Among 10 crystals that contain zinc, the one with a band gap of 0.70 eV, within 0.07 eV, was sought by calculating one candidate after another with PBEsol in the unnamed plane-wave code.

Known from earlier work, the formation energy of each candidate appears in the table below.

<table>
<tr><th>candidate</th><th>formation energy (eV/atom)</th></tr>
<tr><td>MgZn3SiSnO8 (R3m)</td><td>-1.917</td></tr>
<tr><td>MgZn7O8 (P3m1)</td><td>-1.617</td></tr>
<tr><td>Zn3SeS2 (Cm)</td><td>-0.769</td></tr>
<tr><td>Zn5TeS4 (I-4m2)</td><td>-0.707</td></tr>
<tr><td>ZrZn2 (cubic Laves)</td><td>-0.314</td></tr>
<tr><td>Zn2BeSe2S (P3m1)</td><td>-0.710</td></tr>
<tr><td>ZnCo (P6/mmm)</td><td>0.128</td></tr>
<tr><td>Zn3PbTe4 (P-43m)</td><td>-0.235</td></tr>
<tr><td>ZnTe (zinc blende)</td><td>-0.401</td></tr>
<tr><td>TiZn (CsCl type)</td><td>-0.214</td></tr>
</table>

Since earlier results for crystals that contain zinc mostly pair a higher formation energy with a smaller band gap, candidates were chosen with this in mind.

Starting with ZnTe, the calculation yields 1.24 eV.

Since the result lies above the target, the next candidate has a higher formation energy. It is ZnCo, at 0.128 eV/atom, and it gives 0.00 eV.

Drawing a straight line through the last two points gives a formation energy of roughly -0.171 eV/atom for the target, and the nearest remaining candidate, TiZn (-0.214 eV/atom), yields 0.00 eV.

Since the result lies below the target, the next candidate has a lower formation energy. It is ZrZn2, at -0.314 eV/atom, and it gives 0.00 eV.

After four runs, the search closes without finding the crystal. The rule that guided it, applied to the values obtained, calls for a formation energy from -0.401 eV/atom to -0.314 eV/atom, but no remaining candidate has a formation energy in that range. The closest value came from ZnTe, which gave 1.24 eV.